# Searching over strain along [111] under uniaxial stress for a target mean nearest-neighbour distance in AcH2 (fluorite)

I looked for the strain along [111] under uniaxial stress at which AcH2 (fluorite) has a mean nearest-neighbour distance of 2.5525 Å, allowing 0.0005 Å either way, and used SevenNet-l3i5 in SevenNet for every run. Runs can be done at -2.25, -1.5, -0.75 and 0 % and at no other setting.

The first run, at 0 %, gave 2.5579 Å. The value so far is too high. Since stretching a crystal usually moves its atoms apart, I moved to -1.5 %, which gave 2.5525 Å. Since this lies within the tolerance, no further runs were needed. The search took two runs in total.